My goal was a density of 8.458 g/cm³ for TaVP2 (C2), within 0.010 g/cm³, by adjusting the biaxial strain in the (001) plane. I did the calculations in UPET 0.3.1 at the PET-OMAD-S level. Any run I do has to be at one of -1, -0.5, 0, +0.5 and +1 %, as no other settings are possible.

My first run, at 0 %, gave 8.530 g/cm³. The last result was too high, and since stretching a crystal usually lowers its density, +0.5 % was the sensible next setting. That run gave 8.463 g/cm³. This is close enough to 8.458 g/cm³, and the search ended with that run.